Crystals of space group R3m: locating a target band gap

The target is a band gap of 0.396 eV, within 0.070 eV, among 12 crystals of space group R3m. Each candidate is calculated in turn with r2SCAN+D3(BJ), using VASP. Relaxed structures served as input, obtained beforehand with r2SCAN.

Known values of mean atomic mass for all candidates are listed below.

| candidate | mean atomic mass (u) |
|---|---|
| InBAs2 | 68.9 |
| B2SbP | 43.6 |
| Ga5Sb3As2 | 86.4 |
| ZnBeTeS | 58.5 |
| Ga2SbP | 73.0 |
| GaSiP | 42.9 |
| GaAl3N4 | 25.8 |
| NaAsNF | 32.7 |
| Al2SbP | 51.7 |
| HgSiSnO | 90.8 |
| In2SbP | 95.6 |
| Ga3In2As4P | 76.9 |

Among crystals of space group R3m, a higher mean atomic mass has mostly gone with a smaller band gap in earlier results, and the search uses this to choose.

For GaSiP, the first candidate, the calculation gives 1.253 eV. Too high a value calls for a higher mean atomic mass. The candidate ZnBeTeS, with 58.5 u, is calculated next and gives 1.338 eV. The result for ZnBeTeS moved away from the target, against the rule of thumb, so the mean atomic mass is not all that counts. Since the result exceeds the target, Ga3In2As4P follows, its mean atomic mass being higher at 76.9 u. The result is 0.386 eV. The search ends here, since this crystal meets the target of 0.396 eV.